### Search over strain along [010] under uniaxial stress for a chosen volume per atom of GdY3Cu2O8 (Amm2)

The question is at which strain along [010] under uniaxial stress the volume per atom of GdY3Cu2O8 (Amm2) reaches 12.60 Å³, within 0.01 Å³. This is answered by calculations with CHGNet 0.3.0 in the chgnet package. It should be kept in mind that calculations are possible at -2, -1, 0, +1 and +2 % and at no other settings.

A first calculation was made at -1 %, giving 12.66 Å³.

The value so far is too high. Since stretching a crystal usually gives it more volume, the next run uses -2 %, which gives 12.60 Å³.

The target of 12.60 Å³ is thus met within tolerance, and the search stops here.